At which strain along [0001] under uniaxial stress does the mean nearest-neighbour distance of GaAlAs2 (R3m) come to 2.4586 Å, within 0.0004 Å? This is determined here by calculations with PET-OMAD-S, carried out in UPET 0.3.1. Only the settings 0, +1.2, +2.4 and +3.6 % were available for the runs.

The search begins at 0 %, with a result of 2.4552 Å. At this point the result is too low. It is known that stretching a crystal usually moves its atoms apart. This points the search toward +1.2 %, where the value is 2.4587 Å.

That value is close enough to the target of 2.4586 Å, and no further runs are needed. Between the runs, the value would equal 2.4586 Å exactly at roughly +1.17 %, by interpolation.